Reaching a target Debye temperature for CdTe (zinc blende) by adjusting the share of Te replaced by Se

In this example we search for a value of the share of Te replaced by Se. At that value, the Debye temperature of CdTe (zinc blende) should be 164 K, give or take 1 K. We use PBEsol in VASP 6.6.1 for every run. Only the following settings can be chosen for a run: 0, 25, 50, 75 and 100 %.

The first run is at 75 %. It gives 174 K. This value is too high. One run does not tell us which way to go. So we make a second run at 100 %, which gives 183 K. A linear estimate from the last two runs points to about 47 %. We cannot use that exact value. The closest setting is 50 %, and it gives 170 K. From the last two runs, a linear estimate gives about 27 %. The nearest available setting is 25 %. It yields 165 K. This value lies within the tolerance. The search ends after four runs.

For reference, the following table collects all the runs in the order we made them.

```json
[
  {"share replaced (%)": 75, "elastic Debye temperature (K)": 174},
  {"share replaced (%)": 100, "elastic Debye temperature (K)": 183},
  {"share replaced (%)": 50, "elastic Debye temperature (K)": 170},
  {"share replaced (%)": 25, "elastic Debye temperature (K)": 165}
]
```